Here the question is which of 10 crystals that contain carbon reaches a longitudinal speed of sound of 6.47 km/s, within 0.05 km/s. The candidates are calculated with PET-OMat-S in UPET 0.3.1, one at a time. For each candidate, the volume per atom is known from earlier calculations:

| candidate | structure | volume per atom (Å³) |
|---|---|---|
| Si5GeSnC | Amm2 | 18.47 |
| Hf2TiCN2 | Imm2 | 11.33 |
| Fe3GeC | Pm-3m | 10.32 |
| WSiC2 | P6_3mc | 11.72 |
| Ta2W3CN4 | Amm2 | 10.65 |
| TaNbWC3 | Imm2 | 11.06 |
| Hf4CN2 | I-4m2 | 13.57 |
| Hf4CN3 | I4/mmm | 11.89 |
| ZrTa5C6 | P-3m1 | 11.49 |
| LiScC2 | P4/nmm | 10.79 |

For crystals that contain carbon, a larger volume per atom has mostly gone together with a lower longitudinal speed of sound in earlier results. We use this to decide which candidate to try.

1. We begin with Hf4CN2. Its longitudinal speed of sound comes out as 5.47 km/s.
2. As the value falls short of the target, a crystal with a smaller volume per atom is chosen next. This is Fe3GeC, at 10.32 Å³, and the result is 6.66 km/s.
3. A linear estimate from the two most recent results suggests a volume per atom of roughly 10.84 Å³. The closest candidate left is LiScC2, at 10.79 Å³, which yields 8.18 km/s.
4. Here the result for LiScC2 went the wrong way, against what the rule of thumb suggests. The volume per atom is therefore not all that counts. We continue with the search. Being above the target, the result points to a crystal with a larger volume per atom. For Hf4CN3, with 11.89 Å³, the calculation gives 5.85 km/s.
5. A straight line through the last two results puts the target at a volume per atom of about 11.60 Å³. Of the remaining candidates, ZrTa5C6 comes nearest, with 11.49 Å³, and gives 6.46 km/s.

For ZrTa5C6 we obtain 6.46 km/s, which meets the target. In total the search needed five runs.